This entry searches for the biaxial strain in the (001) plane at which TiNb2Re (P2/m) has an in-plane stress of −5.6 GPa, within 0.6 GPa. All runs use PET-OMAD-S in UPET 0.3.1. Runs are available only at -2.4, -1.2, +1.2 and +2.4 %.

At −1.2 %, the first run gives −2.8 GPa. So far the value is too high. The search moves to −2.4 % because more stretching needs more tensile stress. Result: −5.6 GPa. That is close enough to −5.6 GPa. Search done after two runs.